We search for the biaxial strain in the (001) plane that sets the mean nearest-neighbour distance of CdTe (rock salt) to 2.9723 Å within 0.0070 Å. Each run uses PBE+D3(BJ) in Quantum ESPRESSO. Calculations are available only at -4.5, -3, -1.5 and 0 %.

The initial setting is 0 %. It yields 3.0135 Å. The result to date is too high. The next step follows from the fact that stretching a crystal usually moves its atoms apart. Setting -1.5 % gives 2.9682 Å.

The target, 2.9723 Å, is thus met within the tolerance. In total the search took two runs. The exact value 2.9723 Å corresponds to roughly -1.36 %, by interpolation between the runs.